At which strain along [001] under uniaxial stress does the volume per atom of B2AsN (P-4m2) reach 9.603 Å³, within 0.004 Å³? Calculations with PBE in GPAW answer this. The calculations can be done at -1.5, -1, -0.5 and 0 % only.

At 0 %, the first run yields 9.661 Å³.
The value so far is too high. It is known that stretching a crystal usually gives it more volume. The next run therefore used -0.5 % and gave 9.633 Å³.
Drawing a straight line through the last two results gives about -1.04 %. The run at -1 %, the nearest setting, yields 9.605 Å³.
This is close enough to the target of 9.603 Å³. The search stops here.